The question is which of 10 crystals with the rock-salt structure has a lattice parameter a of 4.5326 Å, within 0.0700 Å. I calculated the lattice parameter a with rVV10 in Quantum ESPRESSO 7.5, one candidate at a time.

For each candidate, the mean atomic mass is already available:

| candidate | mean atomic mass (u) |
|---|---|
| InTe | 121 |
| LaBi | 174 |
| ZrSi | 60 |
| NbN | 53 |
| AlN | 20 |
| LaP | 85 |
| InN | 64 |
| ScN | 29 |
| GeS | 52 |
| GeTe | 100 |

The earlier results for crystals with the rock-salt structure point to a trend: a higher mean atomic mass mostly goes along with a larger lattice parameter a. That's what guides the choice here.

I started with AlN, which gives 4.1029 Å.

That's below the target. Next is GeS, whose mean atomic mass is higher at 52 u, and it gives 5.5067 Å.

From the last two results, a linear estimate gives a mean atomic mass of about 30 u. Of the remaining crystals, ScN is nearest with 29 u. Its result is 4.5282 Å.

This crystal fits 4.5326 Å, which means the search is over after three runs.